### Crystals that contain selenium: screening for a target band gap

The task is to find which of 10 crystals that contain selenium has a band gap of 1.50 eV, within 0.07 eV. The band gap is calculated for one candidate at a time with PBE+D3(BJ) in VASP. The geometries were not relaxed in these calculations but taken from an earlier relaxation with PBEsol.

As a guide, the mean atomic mass of each candidate is tabulated below.

| candidate | mean atomic mass (u) |
|---|---|
| Zn3SeS2 (P3m1) | 56.54 |
| ZnCd4Se3S2 (Imm2) | 81.61 |
| Zn2Hg2TeSe3 (Pm) | 112.06 |
| Mg2Zn3Se5 (R3m) | 63.96 |
| Zn3BeSeS3 (R3m) | 47.54 |
| CuSe2 (Pnnm) | 73.83 |
| Zn2SeS (R3m) | 60.45 |
| Zn3Hg2SeS4 (R3m) | 80.45 |
| CuSe (P6_3/mmc) | 71.26 |
| Zn5CdTeSeS4 (Cm) | 64.51 |

In earlier work on crystals that contain selenium, crystals with a higher mean atomic mass have mostly shown a smaller band gap. The next candidate is chosen with this in mind.

The first calculation, for Zn3SeS2, yielded 1.64 eV. The result exceeds the target. The next candidate is therefore Zn2SeS, whose mean atomic mass is higher at 60.45 u. Its result was 1.55 eV. The result matches the target of 1.50 eV, so this is the crystal that was looked for. The search took two runs.